Using tblite with GFN1-xTB, we vary the biaxial strain in the (0001) plane for Ge7Sn (P3m1) until its density comes to 4.970 g/cm³, within 0.020 g/cm³. The setting can take the values -3, -1.5, 0, +1.5 and +3 %, and runs at intermediate settings are not possible.

The search begins at −1.5 %, which gives 5.250 g/cm³. The current result is too high, and stretching a crystal usually lowers its density. The search accordingly continues with +1.5 % and obtains 5.059 g/cm³. A linear estimate from the last two runs puts the target near +2.9 %. We run at +3 %, the closest available setting, and obtain 4.960 g/cm³. Three runs were needed. The final run at +3 % gives 4.960 g/cm³, which meets the target.